The aim is to find the biaxial strain in the (001) plane at which the density of AlGaNiRu (P4mm) reaches 8.716 g/cm³, within 0.010 g/cm³. Calculations with PBEsol in VASP 6.6.1 are used to answer this. Runs can be performed at -3, -2, -1 and 0 %, and at no settings in between.

Starting from 0 %, the first result is 8.454 g/cm³.

At this point the result is too low. It is known that stretching a crystal usually lowers its density. This points the search toward -1 %, where the value is 8.547 g/cm³.

A straight line through the last two runs reaches the target at about -2.8 %. The nearest available setting is -3 %, which gives 8.721 g/cm³.

The value is close enough to the target, and the search ends after three runs.